## A target effective hole mass among crystals of three elements

Which of 9 crystals of three elements has an effective hole mass of 0.098 mₑ, within 0.020 mₑ, is determined by calculating the effective hole mass for one candidate at a time with WC in Elk 10.4.9. The calculations were performed on structures relaxed in advance with PBEsol. For each candidate, the band gap has been obtained in earlier calculations. The values are as follows.

```
candidate         structure  band gap (eV)
YGaN2                  R-3m            1.5
BaNaF3     cubic perovskite            6.1
ZnGeN2                 R-3m            0.7
Mg3AsP                 P3m1            1.0
KZnSb                 P-6m2            0.4
CaMg2Bi2              P-3m1            0.5
HfNiSi         half-Heusler            0.7
CaMg2Sb2              P-3m1            0.7
CaMg2As2              P-3m1            1.2
```

Among crystals of three elements, a larger band gap has mostly gone with a larger effective hole mass in earlier results. The choice of candidate is guided by this.

1. The effective hole mass of HfNiSi, taken first, comes out as 0.716 mₑ.
2. As the last value lies above the target, KZnSb, with a smaller band gap of 0.4 eV, follows. It yields 0.116 mₑ.

This result is close enough to 0.098 mₑ, and the crystal is taken as the one sought. In total, two runs were made.